Finding a crystal with the right change in volume per atom among cadmium-doped crystals

Among 12 cadmium-doped crystals, which one has a change in volume per atom of 1.018 %, within 0.100 %? We calculate the change in volume per atom one candidate at a time with PBE in the unnamed code.

Here is the distance to the site's neighbours for each candidate, taken from earlier calculations:

```
candidate   crystal structure                                                               defect  mean distance to neighbours (Å)
ScGaInSb3                I4mm                                           Cd-doped, cell of 30 atoms                             3.01
Ag8SnSe6               Pmn2_1                                           Cd-doped, cell of 30 atoms                             2.70
Li2AuP               P6_3/mmc                                           Cd-doped, cell of 32 atoms                             2.90
AlAg6Sn                  Pmm2                                           Cd-doped, cell of 32 atoms                             2.99
Al5Mo                    R-3c                                           Cd-doped, cell of 36 atoms                             2.86
NiPd5                   P-3m1                                           Cd-doped, cell of 24 atoms                             2.81
AlGaFeCo                 P4mm                                           Cd-doped, cell of 32 atoms                             2.58
CaSi2                    R-3m                                           Cd-doped, cell of 24 atoms                             3.01
InTlP2                     Cm  Cd-doped, −2% biaxial strain in the (11-20) plane, cell of 36 atoms                             2.56
Ga2MoO6              P4_2/mnm                                           Cd-doped, cell of 36 atoms                             2.24
AlAgSe2            I2_12_12_1  Cd-doped, −1.5% biaxial strain in the (100) plane, cell of 32 atoms                             2.74
AlGa3As2P2                 Cm                                           Cd-doped, cell of 32 atoms                             2.56
```

For cadmium-doped crystals, earlier results show that the distance to the site's neighbours and the change in volume per atom mostly move in opposite directions, with a larger distance to the site's neighbours going along with a smaller change in volume per atom, and that guides the search.

The first candidate is Cd-doped CaSi2, with a change in volume per atom of −0.574 %. Since that is too low, Cd-doped AlAgSe2, with a smaller distance to the site's neighbours of 2.74 Å, is next. Result: 1.333 %. Drawing a straight line through the last two points, the target should sit near a distance to the site's neighbours of 2.78 Å. The closest remaining candidate is Cd-doped NiPd5, at 2.81 Å, which gives 1.011 %. With that result, close to 1.018 %, this crystal is the one the search was looking for.